Question: at which biaxial strain in the (001) plane does the density of V3Al2N (P4_132) reach 4.91 g/cm³, within 0.01 g/cm³? Calculations with MACE-MPA-0 in MACE answer it. The only available settings are 0, +1, +2 and +3 %.

Starting at 0 % gives 4.99 g/cm³. Stretching a crystal usually lowers its density. With the current value too high, the next setting is +2 %, which yields 4.87 g/cm³.

A straight line through the two latest runs hits the target at about +1.3 %. At +1 %, the nearest available setting, the result is 4.93 g/cm³. Between the neighbouring settings +1 % and +2 % the result crosses the target 4.91 g/cm³, yet both miss the tolerance. +1 % is the closest, at 4.93 g/cm³, and a straight line between the two results meets the target at roughly +1.3 %.